The search concerns 10 films with (110) faces, and the goal is a work function of 2.6 eV, within 0.1 eV. With revPBE in SIESTA 5.4.2, the candidates are calculated one at a time. Earlier calculations give the mean nearest-neighbour distance of each candidate, as listed in the following table.

\begin{tabular}{lrrr}
\hline
candidate & crystal structure & film & mean nearest-neighbour distance (Å) \\
\hline
LiAg(110) & CsCl type & 9.0 Å & 2.7566 \\
PdSn4(110) & Ccce & 8.6 Å & 2.7789 \\
LaMgAlAu(110) & F-43m & 12.7 Å & 3.0104 \\
AlNi(110) & CsCl type & 4.1 Å & 2.4983 \\
La3InCu6Au2(110) & – & 7 Å, Au at the surface & 2.8018 \\
La3Sc2InCu6(110) & – & 7 Å, Sc at the surface & 2.8722 \\
TiZn2Ni2Au(110) & P4mm & 4.2 Å & 2.4925 \\
BP(110) & zinc blende & 4.8 Å & 1.9529 \\
W(110) & bcc & 9.0 Å & 2.7087 \\
TiN(110) & rock salt & 7.4 Å & 2.0383 \\
\hline
\end{tabular}

For films with (110) faces, earlier results link a larger mean nearest-neighbour distance to a smaller work function in most cases. The choice of the next candidate follows this rule.

Calculated first, TiZn2Ni2Au(110) has a work function of 3.7 eV.

Being too high, the value points to a larger mean nearest-neighbour distance. Accordingly, La3Sc2InCu6(110) (2.8722 Å) is calculated next, giving 2.4 eV.

A straight line through the last two results puts the target at a mean nearest-neighbour distance of about 2.8138 Å. Of the crystals left, La3InCu6Au2(110) comes nearest, at 2.8018 Å, and gives 2.5 eV.

This meets the target: La3InCu6Au2(110) gives 2.5 eV, after three runs in total.